# Screening elemental crystals by estimated Vickers hardness

We look for a crystal with an estimated Vickers hardness of 62.57 GPa within 3.00 GPa among 12 elemental crystals. Each candidate gets its own PBEsol calculation in VASP 6.6.1. From earlier calculations we already know the volume per atom of every candidate. The table collects these values.

```
candidate  structure  volume per atom (Å³)
C             I4/mmm                  5.94
C                R-3                  5.55
Si           diamond                 20.08
Si              Ia-3                 18.00
C            diamond                  5.62
Ge          P4_32_12                 20.35
C           P4_32_12                  5.55
C               Ia-3                  5.51
C           P6_3/mmc                  5.64
Si              Cmcm                 21.59
Sn              Cmcm                 37.61
Ge          P4_2/mnm                 25.92
```

Earlier results for elemental crystals show that those with a larger volume per atom mostly have a lower estimated Vickers hardness. We use this to guide the choice. First we compute Si (Cmcm) and find an estimated Vickers hardness of 7.02 GPa. We need a smaller volume per atom and take C (Ia-3), with 5.51 Å³. It returns 80.49 GPa. A linear estimate from the last two results suggests a volume per atom of roughly 9.43 Å³. The closest remaining candidate is C (I4/mmm) (5.94 Å³), which yields 63.96 GPa. With this the target 62.57 GPa is reached, and this crystal is our answer. The search uses three runs.